**A search among crystals that contain cobalt for a given formation energy**

We want to find, among 13 crystals that contain cobalt, one whose formation energy is −0.333 eV/atom to within 0.030 eV/atom. Each candidate is calculated in turn with PBEsol in VASP 6.6.1.

Below is the mean nearest-neighbour distance of every candidate as obtained in earlier calculations.

```json
[
  {"candidate": "VCo2Ir2Ge (P-6m2)", "mean nearest-neighbour distance (Å)": 2.43},
  {"candidate": "LaCoAs3 (C2/m)", "mean nearest-neighbour distance (Å)": 2.42},
  {"candidate": "Co5Au4Sn3 (P3m1)", "mean nearest-neighbour distance (Å)": 2.53},
  {"candidate": "MnCoSn (P6_3/mmc)", "mean nearest-neighbour distance (Å)": 2.53},
  {"candidate": "CaCr4CoO8 (F-43m)", "mean nearest-neighbour distance (Å)": 1.98},
  {"candidate": "Co6HgSn (R-3m)", "mean nearest-neighbour distance (Å)": 2.51},
  {"candidate": "TiNbCo4 (F-43m)", "mean nearest-neighbour distance (Å)": 2.46},
  {"candidate": "In8CoCuPd2 (P422)", "mean nearest-neighbour distance (Å)": 2.73},
  {"candidate": "Al3CoNiCu (P3m1)", "mean nearest-neighbour distance (Å)": 2.46},
  {"candidate": "CoNi2Si6 (I4/mmm)", "mean nearest-neighbour distance (Å)": 2.30},
  {"candidate": "Co2PtRuSi8 (P2/m)", "mean nearest-neighbour distance (Å)": 2.31},
  {"candidate": "Co3PtGeS2 (R-3m)", "mean nearest-neighbour distance (Å)": 2.26},
  {"candidate": "TiNbCo4 (Pmma)", "mean nearest-neighbour distance (Å)": 2.45}
]
```

Among crystals that contain cobalt, a larger mean nearest-neighbour distance has mostly gone together with a higher formation energy in earlier results. We use this to choose the next candidate.

1. A first calculation for VCo2Ir2Ge gives a formation energy of −0.074 eV/atom.
2. That is too high, so a crystal with a smaller mean nearest-neighbour distance is next: Co2PtRuSi8, whose mean nearest-neighbour distance is 2.31 Å. It gives −0.502 eV/atom.
3. Because the result is too low, we choose LaCoAs3 next, whose mean nearest-neighbour distance of 2.42 Å is larger. Its value is −0.349 eV/atom.

This is the crystal we were looking for, so the search ends here, after three runs.